The aim of this experiment is to find the strain along [001] under uniaxial stress at which ZnCdO2 (Pmc2_1) has a volume per atom of 14.507 Å³, with a tolerance of 0.006 Å³. The runs use PBE in Quantum ESPRESSO. Within this protocol, a run can be made at each of 0, +1, +2 and +3 %, and at no setting outside this list.

The first run, at 0 %, gives 14.423 Å³. The present result is too low, and stretching a crystal usually gives it more volume. This points to +2 % as the next setting. There the value comes out at 14.509 Å³.

The deviation from the target is now within the tolerance. The search therefore ends after two runs. Interpolation between the calculated points suggests that 14.507 Å³ is met exactly at about +1.95 %.